# The volume per atom of WMoTe4 (P-6m2) as a function of the pressure

Using CP2K with rev-vdW-DF2, we search for the pressure at which the volume per atom of WMoTe4 (P-6m2) comes to 26.388 Å³ within 0.100 Å³. The choice is restricted to the settings 0, 1.5, 3, 4.5 and 6 GPa, since runs are possible at these values only.

Our first run is at 1.5 GPa and gives 25.483 Å³.
It is well established that pressure lowers the volume per atom. With the current value too low, the sensible next choice is 0 GPa, and it yields 26.429 Å³.
The result falls within the tolerance, which completes the search in two runs.
An interpolation between the runs places the exact value of 26.388 Å³ at roughly 0.07 GPa.